Among 13 crystals of space group R-3m that contain bismuth, we seek one whose elastic constant C12 is 27.49 GPa, to within 2.00 GPa. Runs in UPET with PET-OMat-S give the elastic constant C12 candidate by candidate.

Earlier calculations give the formation energy of each candidate:

```
candidate    formation energy (eV/atom)
LaNdBi2                         −0.9853
InBiN2                           0.5241
GdYBi2                          −0.8927
ZrCdBi2                         −0.0522
Cs4NbBiCl12                     −1.7669
Lu2BiSb                         −0.8457
GeBi2Te2Se2                     −0.0481
RbBiSe2                         −0.7749
Cd2BiCl                         −0.2847
Bi2TeSe                         −0.1184
Sn6BiAs3                         0.1623
Bi2SbCl                         −0.1253
Mg6BiAs3                        −0.3524
```

Among crystals of space group R-3m that contain bismuth, earlier results show that a higher formation energy mostly goes with a higher elastic constant C12. This guides the choice.

The first candidate is Cd2BiCl, with an elastic constant C12 of 39.09 GPa. The value is too high. Next comes RbBiSe2, with a lower formation energy of −0.7749 eV/atom, and it gives 14.79 GPa. The linear estimate from the last two results is a formation energy of about −0.5187 eV/atom. The nearest remaining candidate is Mg6BiAs3, at −0.3524 eV/atom, which gives 29.02 GPa. The value falls within the tolerance, which makes this the crystal the search looks for.